### Looking through crystals of space group Cm for a given minimum optical phonon frequency

Goal: a minimum optical phonon frequency of 156 cm⁻¹, within 3 cm⁻¹, among 12 crystals of space group Cm. The minimum optical phonon frequency comes from PET-OMat-S+D3(BJ) calculations in UPET 0.3.1, one candidate at a time.

The volume per atom of each candidate is known from earlier calculations and is listed below.

```
candidate	volume per atom (Å³)
Pt2Sn2SeS7	20.9
GaIn5Te3Se3	31.4
Ga6Se5S	24.0
In3Se2S	28.3
AlGa4N5	11.3
Al3Se2S	23.6
Sn4Se7S	25.4
Sc2Bi2Te3Se3	28.5
YSc2GaN4	11.7
Ga3BSbAs3	21.8
Ga3Se2S	23.6
SiGeP2	19.5
```

Among crystals of space group Cm, the volume per atom and the minimum optical phonon frequency have mostly moved in opposite directions in earlier results: where the volume per atom is larger, the minimum optical phonon frequency is usually lower. The search uses this as a guide.

1. The first candidate is Pt2Sn2SeS7, and its minimum optical phonon frequency comes out as 43 cm⁻¹.
2. The value falls short, so I move to AlGa4N5, where the volume per atom is smaller (11.3 Å³). It gives 157 cm⁻¹.

With this, the crystal that meets the target of 156 cm⁻¹ is found, and the search ends.